I want the biaxial strain in the (001) plane at which the density of Bi3AsO7 (P-1) reaches 8.419 g/cm³, within 0.010 g/cm³. I calculate it with SevenNet-l3i5 in SevenNet 0.13.0. My choice is limited to -1, -0.5, 0, +0.5 and +1 %.

I start at +1 %. It gives 8.304 g/cm³. Current result: too low. Because stretching a crystal usually lowers its density, the next setting is +0.5 %. It gives 8.360 g/cm³. Drawing a straight line through the last two results, I expect the target at about -0.03 %. At 0 %, the nearest setting, the result is 8.415 g/cm³. This is close enough to 8.419 g/cm³. The search ends after three runs.